The question is at which biaxial strain in the (10-10) plane the in-plane stress of ZrHf2N2 (R-3m) reaches −5.878 GPa, within 1.000 GPa. It is answered by PBE calculations in VASP. No settings other than -2.4, -1.2, +1.2 and +2.4 % are accessible for the runs.

The search is started at +2.4 %, where 9.519 GPa results. It is known that more stretching needs more tensile stress. With the current value too high, the search was therefore moved to −1.2 %, which gave −5.484 GPa. This result is accepted, as it falls within the tolerance of the target. The search required two runs.